At which share of Mg replaced by Cd does the density of KMgF3 (cubic perovskite) reach 3.57 g/cm³, within 0.05 g/cm³? We answer this with PET-MAD-S 1.6 calculations in UPET. We can run the calculation at 0, 33.3, 66.7 and 100 %, but not at any other setting.

At 66.7 %, the first result is 3.91 g/cm³.
Too high, but a single run does not tell us the direction. At 0 % the result is 3.18 g/cm³.
Drawing a straight line through the last two points gives about 36 %. The nearest setting we can use, 33.3 %, yields 3.60 g/cm³.
That meets the target of 3.57 g/cm³ within the tolerance. The search ends after three runs.